Which biaxial strain in the (001) plane sets the volume per atom of Cu2HgSnSe4 (I-42m) to a given value

Target: volume per atom of Cu2HgSnSe4 (I-42m) equal to 25.126 Å³ within 0.030 Å³, varying biaxial strain in the (001) plane. Method PET-OMat-S, code UPET 0.3.1. There are no runs outside -2, -1, 0, +1 and +2 %, so intermediate settings cannot be checked.

At 0 % the result is 25.493 Å³.

The value so far is too high. Since stretching a crystal usually gives it more volume, the next setting to try is -2 %, which gives 25.136 Å³.

This meets the target within the tolerance. Total: two runs.